Using VASP with r2SCAN, we search for the biaxial strain in the (001) plane that gives KNiF3 (cubic perovskite) a mean nearest-neighbour distance of 2.1516 Å, accepting any result within 0.0020 Å of this value. Runs are available at -1.5, -0.75, 0, +0.75 and +1.5 % and at no other setting.

Starting at 0 %, we obtain 2.1623 Å. As the current result is too high and stretching a crystal usually moves its atoms apart, the search continues on the side this indicates, with −0.75 %. That run gives 2.1508 Å. This lies within the tolerance around the target of 2.1516 Å, so the search ends here after two runs.